The task is to find the strain along [0001] under uniaxial stress at which MoSe2 (R3m) has a transverse strain of −0.03 %, to within 0.01 %. The calculations use HSE06+D3 in VASP 6.6.1. Only -2, -1, +1 and +2 % can be chosen as settings for a run.

The first run, at −2 %, gives 0.10 %. The current value is too high, and since a crystal that is stretched in one direction usually shrinks across it, we choose −1 % for the next run. It yields 0.05 %. The linear estimate from the two latest results is about +0.6 %. The closest setting to that is +1 %, which gives −0.03 %. This is close enough to −0.03 %, so the search is complete after three runs.